Which biaxial strain in the (001) plane gives W (bcc) a Fermi velocity of 8.155 ×10⁵ m/s, within 0.020 ×10⁵ m/s? We address this with PBEsol calculations in VASP. Calculations are available only at -2, -1, 0, +1 and +2 %.

The initial setting is −2 %. It yields 8.313 ×10⁵ m/s. Starting from the end of the range gives a value that exceeds the target. All remaining settings lie on one side. The next choice is −1 %, giving 8.247 ×10⁵ m/s.

The last two runs define a straight line. This line meets the target at about +0.4 %. We use 0 %, the nearest available setting, and obtain 8.165 ×10⁵ m/s. This is within the tolerance, so no further run is needed.